We want the pressure that brings the lattice parameter a of Ge5Sn (Cm) to 15.35 Å, give or take 0.01 Å. Calculations with PET-MAD-S 1.6, run in UPET, are used to find it. For reference, the available settings are 0, 0.5, 1, 1.5 and 2 GPa, and no others.

At 0 GPa the calculation returns 15.39 Å. 0.5 GPa was chosen next because pressure usually shortens the lattice parameters and the last value was too high. It comes out at 15.35 Å. That is near enough to 15.35 Å. Search finished after two runs.